Question: at which biaxial strain in the (001) plane does the density of Ti3Nb2C2N3 (Imm2) reach 6.670 g/cm³, within 0.010 g/cm³? Calculations with PBEsol in Quantum ESPRESSO answer it. The set of possible settings is fixed. It consists of -2.25, -1.5, -0.75 and 0 %.

A first calculation at 0 % yields 6.545 g/cm³. Because stretching a crystal usually lowers its density and the current value is too low, the next setting to try is −1.5 %. This yields 6.672 g/cm³. This lies within the tolerance. The search ends. The runs, interpolated, place exactly 6.670 g/cm³ near −1.476 %.